Dependence of the band gap of Na2BrCl (R-3m) on biaxial strain in the (10-10) plane

The target is a band gap of 5.918 eV for Na2BrCl (R-3m), within 0.010 eV. The corresponding biaxial strain in the (10-10) plane is located by a sequence of PBE0@PBE calculations in GPAW. The calculations were performed on structures relaxed beforehand with PBE. The set of settings at which runs are possible is limited to -1, 0, +1 and +2 %.

Starting at 0 %, the calculation returns 6.090 eV.

This exceeds the target. To establish which way the value changes, a second run is made at +2 %, with the result 5.922 eV. Since this is within the tolerance, the search terminates here, having required two runs.